# A crystal with the wanted maximum gap near the Fermi level among point defects in crystals that contain silicon

Which of these 12 point defects in crystals that contain silicon has a maximum gap near the Fermi level of 4.16 eV, within 0.10 eV? The maximum gap near the Fermi level is calculated with HSE06 in the unnamed code, one candidate at a time.

Earlier calculations give the distance to the site's neighbours of each candidate, listed below.

| candidate | crystal structure | defect | mean distance to neighbours (Å) |
|---|---|---|---|
| SiB3 | Imma | Bi-doped, cell of 64 atoms | 2.20 |
| MgSiN2 | Pna2_1 | Na-doped, cell of 32 atoms | 2.30 |
| Si3N4 | P6_3/m | 4.17% Pb | 2.04 |
| CdCu2SiS4 | Pmn2_1 | Sb-doped, cell of 32 atoms | 2.49 |
| Si | Cmcm | S-doped, cell of 60 atoms | 2.45 |
| SiS2 | I-42d | Bi-doped, cell of 48 atoms | 2.57 |
| Ag2SiTe3 | Cmc2_1 | Hg-doped, cell of 36 atoms | 2.88 |
| In2Si2O7 | C2/m | Ti-doped, cell of 44 atoms | 2.08 |
| Ca2SiO4 | I4/mmm | S-doped, cell of 35 atoms | 2.17 |
| SiO2 | P4_12_12 | 6.25% C | 1.81 |
| ZnAg2SiTe4 | I-4 | Bi-doped, cell of 40 atoms | 2.93 |
| CdSiP2 | I-42d | 10% Ga | 2.44 |

In earlier results for point defects in crystals that contain silicon, the ones with a larger distance to the site's neighbours have mostly had a smaller maximum gap near the Fermi level. We use this to pick the next candidate.

The search begins with Bi-doped ZnAg2SiTe4, at 0.89 eV. Since that is too low, we pick Na-doped MgSiN2, whose distance to the site's neighbours is smaller at 2.30 Å. Its result is 3.87 eV. Going by a linear estimate through the last two results, the target needs a distance to the site's neighbours of about 2.24 Å. Next is Bi-doped SiB3, closest at 2.20 Å, which gives 1.75 eV. Against the rule of thumb, Bi-doped SiB3 moved the result away from the target. The distance to the site's neighbours clearly isn't the whole story, so the search goes on. Since that is too low, we pick SiO2 with 6.25% C, whose distance to the site's neighbours is smaller at 1.81 Å. Its result is 4.10 eV. This is the crystal the search was after, found after four runs.